# Picking a crystal by its minimum direct gap: a look at films that contain arsenic

Among 9 films that contain arsenic, we calculate the minimum direct gap of one candidate at a time with PBE in Quantum ESPRESSO, looking for one within 0.060 eV of 1.686 eV.

We can start from earlier results, which give the following values of mean nearest-neighbour distance for the candidates.

```
candidate	crystal structure	film	mean nearest-neighbour distance (Å)
In3AsPN(11-20)	P3m1	8.1 Å	2.3616
CaCd2As2(11-20)	P-3m1	6.7 Å	2.7686
B4AsPN2(11-20)	R3m	5.9 Å	1.5953
ScAlAs2(11-20)	R-3m	7.6 Å	2.5153
AlGa3Sb2As2(11-20)	P3m1	4.2 Å	2.4846
Al3As2P(010)	Imm2	12.0 Å	2.4080
InAs(110)	zinc blende	13.1 Å	2.6623
Ga4InAs5(11-20)	R3m	4.1 Å	2.4543
Ga5As2P3(100)	I-4m2	4.0 Å	2.3372
```

Among films that contain arsenic, a larger mean nearest-neighbour distance has mostly gone together with a smaller minimum direct gap in earlier results. That helps decide which candidate to try. The first candidate is ScAlAs2(11-20), with a minimum direct gap of 0.257 eV. That is too low, so the next pick has a smaller mean nearest-neighbour distance: Ga5As2P3(100), at 2.3372 Å. It gives 1.735 eV. So this is the crystal we set out to find, and it took two runs to get there.